For SiC (zinc blende), we need the strain along [001] under uniaxial stress at which its transverse strain comes to 0.66 % within 0.06 %. We find it with PBEsol runs in SIESTA. We can run at -2.4, -1.2, +1.2 and +2.4 % only.

A first run at +1.2 % returns -0.30 %.

The value so far is too low. Since a crystal that is stretched in one direction usually shrinks across it, the next run uses -2.4 %, which gives 0.65 %. Since this falls within the tolerance, no further run is needed.